The question is at which biaxial strain in the (010) plane the in-plane stress of TaNb2W3C5 (Cm) reaches -11.465 GPa, within 1.000 GPa. Calculations with r2SCAN in VASP answer it. Each run must use one of the settings -2, -1, +1 and +2 %.

A first calculation at +1 % yields 5.187 GPa. It is known that more stretching needs more tensile stress. The value reached so far is too high. The next run therefore uses -2 %. Its result is -12.087 GPa.

This is close enough to the target. No further runs are needed. A value of exactly -11.465 GPa is expected near -1.89 %, by interpolation between the runs.